# Screening point defects in crystals that contain aluminium by maximum gap near the Fermi level

Which of 11 point defects in crystals that contain aluminium has a maximum gap near the Fermi level of 1.994 eV, within 0.100 eV? We calculate the maximum gap near the Fermi level with PBE in VASP, one candidate at a time.

Earlier calculations give the distance to the site's neighbours for every candidate, as shown in the following table.

| candidate | crystal structure | defect | mean distance to neighbours (Å) |
|---|---|---|---|
| Al2InN3 | Cmc2_1 | Cd-doped, cell of 24 atoms | 2.2296 |
| ScAlN2 | R-3m | O-doped, cell of 28 atoms | 2.2111 |
| AlP | wurtzite | Ge-doped, cell of 36 atoms | 2.4622 |
| AlCuS2 | I-42d | Ga-doped, cell of 32 atoms | 2.3150 |
| Al5InN6 | Cm | Sn-doped, cell of 36 atoms | 2.1480 |
| AlN | zinc blende | Ge-doped, cell of 54 atoms | 1.9027 |
| Ta3Al3N8 | R-3m | P-doped, cell of 28 atoms | 2.3150 |
| Al3GaIn2N6 | P31m | Si-doped, cell of 36 atoms | 1.8279 |
| MgAl2O4 | Imma | Zn-doped, cell of 28 atoms | 2.0786 |
| GaAlAs2 | P3m1 | Si-doped, cell of 36 atoms | 2.4435 |
| AlGa2As3 | Imm2 | Zn-doped, cell of 30 atoms | 2.4690 |

In earlier results for point defects in crystals that contain aluminium, the distance to the site's neighbours and the maximum gap near the Fermi level mostly move in opposite directions, so a larger distance to the site's neighbours points to a smaller maximum gap near the Fermi level. This guides the choice.

We begin with Ga-doped AlCuS2. Its maximum gap near the Fermi level comes out as 1.475 eV. The value lies below the target. We therefore choose a crystal with a smaller distance to the site's neighbours, namely O-doped ScAlN2 (2.2111 Å), which gives 0.936 eV. Here the rule of thumb fails: the result for O-doped ScAlN2 lies further from the target. Other things besides the distance to the site's neighbours matter, and we go on. Since the result is below the target, we look for a smaller distance to the site's neighbours. Zn-doped MgAl2O4, at 2.0786 Å, gives 3.949 eV. The linear estimate from the last two results is a distance to the site's neighbours of about 2.1646 Å. The closest remaining candidate is Sn-doped Al5InN6, with 2.1480 Å, and it yields 1.958 eV. Since this is close enough to 1.994 eV, we have found the crystal and stop here after four runs.